This section searches 8 films that contain gold for a maximum atomic spin moment of 0.58 μB within 0.10 μB, calculating one candidate after another with LDA in SIESTA. All calculations use structures previously relaxed with PBEsol.

The density of states near the Fermi level of each candidate is known from earlier calculations and is listed below.

| candidate | crystal structure | film | DOS within 0.2 eV of the Fermi level (states/eV per atom) |
|---|---|---|---|
| TiAu(110) | – | 7 Å, Au at the surface | 1.339 |
| MnZn2Au(110) | P4/mmm | 7.8 Å | 0.589 |
| Ti3CuAu2(110) | – | 7 Å, Cu at the surface | 1.378 |
| Ti3Au2Pd(110) | – | 7 Å, Pd at the surface | 1.372 |
| MnAu4(110) | I4/m | 9.1 Å | 0.403 |
| Ti3Au2Pt(110) | – | 7 Å, Pt at the surface | 1.336 |
| Mn2Au5(100) | C2/m | 9.0 Å | 0.473 |
| NiAgAu(0001) | – | 14 Å, Ni at the surface | 1.314 |

For films that contain gold, earlier results indicate that the maximum atomic spin moment is mostly smaller where the density of states near the Fermi level is higher. The search uses this as a guide.

1. Starting with MnAu4(110), the calculated maximum atomic spin moment is 3.94 μB.
2. The value is above the target, which calls for a higher density of states near the Fermi level. NiAgAu(0001), at 1.314 states/eV per atom, gives 0.55 μB.

This is the crystal sought. The search is complete after two runs.